### Searching among crystals that contain copper for a chosen Young's modulus

This section searches 12 crystals that contain copper for one with a Young's modulus of 149.64 GPa, to within 2.00 GPa. Candidates are calculated one at a time with EAM in LAMMPS. Earlier calculations give the volume per atom for each candidate, as shown in the following table.

```
candidate    structure  volume per atom (Å³)
CuAg              R-3m                 14.94
FeCu              R-3m                 11.85
Co3Ni3Cu2        P-4m2                 11.20
Cu4Ag5          I4/mmm                 15.18
ZrTiCu2         P4/mmm                 15.34
NiCu7Ag2Pt2       Pmmm                 12.94
CuAu7             C2/m                 16.01
Fe2CoCu         I4/mmm                 11.70
Al5Cu             C2/m                 15.89
Co4NiCu5Pt2       Pmm2                 11.66
Cu7Ag2Pt3        P-4m2                 13.00
Co2CuPt           P2/m                 11.87
```

Earlier results suggest a useful rule for crystals that contain copper: where the volume per atom is larger, the Young's modulus is mostly lower. The search followed this rule in choosing candidates. The first candidate is Cu4Ag5, and its Young's modulus comes out as 96.12 GPa. The value falls short of the target, and the search therefore moves to a smaller volume per atom. For Cu7Ag2Pt3, with a volume per atom of 13.00 Å³, the result is 109.08 GPa. As this is below the target, the next candidate is Co3Ni3Cu2, whose volume per atom of 11.20 Å³ is smaller. Its calculation yields 189.00 GPa. A linear estimate from the two most recent results places the target near a volume per atom of 12.09 Å³. Among the crystals left, Co2CuPt, with 11.87 Å³, is closest and yields 146.45 GPa. By a linear estimate from the last two runs, the target lies at a volume per atom of about 11.82 Å³. The calculation for the nearest remaining candidate, FeCu with 11.85 Å³, gives 95.54 GPa. The result for FeCu moved away from the target, contrary to the rule of thumb, which shows that the volume per atom is not the only factor. The search nevertheless continues. Since the result lies below the target, the next candidate should have a smaller volume per atom. This is Co4NiCu5Pt2, with 11.66 Å³, and its calculation gives 149.55 GPa. Since this lies within the tolerance, the crystal in question is the one sought, and the search stops after six runs.